I searched for the thickness of a film with (110) faces at which the minimum direct gap of HfSiO4 (I4_1/amd) comes to 7.040 eV, with a tolerance of 0.030 eV, running PBE0@PBE in GPAW. The crystal structures come from a prior PBE relaxation. For this I'm restricted to runs at 4.7, 7, 9.4 and 11.7 Å.

My first run was at 9.4 Å, which gives 6.944 eV.

The value is below the target, and with a single point I can't tell the direction, so I tried 7 Å next, which gives 6.738 eV.

Wrong direction. Going to 11.7 Å, on the other side, gives 7.042 eV.

That meets the target within the tolerance, after three runs.